This memo describes a search among 13 crystals that contain oxygen for one with an elastic constant C44 of 16 GPa, within 4 GPa. Candidates are calculated one by one with MACE-MPA-0 in MACE 0.3.16.

Earlier calculations provide the formation energy for each candidate. These values are given in the following table.

```
candidate,structure,formation energy (eV/atom)
Ca2Zn3O5,R3m,-2.032
NaSr2ClO6,Fm-3m,-1.205
Mg4SiSnO8,F-43m,-2.615
Zr2Hf2NbO10,R-3m,-3.345
Ca2TiSnO6,P4/mmm,-2.722
Zn2HgO3,P3m1,-1.100
YAl2InO6,P-3m1,-2.885
K2NbSbO6,Fm-3m,-2.150
Ba2AlSbO6,Fm-3m,-2.573
Sc2TiAlO6,R32,-3.159
BAsO4,I-4,-1.845
CaLaTa2O6,Fm-3m,-2.915
AlInSn2O6,R3,-1.861
```

Within crystals that contain oxygen, earlier results show a lower elastic constant C44 for most of those with a higher formation energy. This serves as a guide in choosing among the candidates.

The search begins with Zr2Hf2NbO10. Its elastic constant C44 is calculated as 165 GPa.

To lower the result, the next crystal has a higher formation energy: NaSr2ClO6, at -1.205 eV/atom. Its calculation gives 30 GPa.

With the result too high, a candidate with a higher formation energy is selected, namely Zn2HgO3 at -1.100 eV/atom. It yields 17 GPa.

The search is therefore complete, with this crystal as the result after three runs.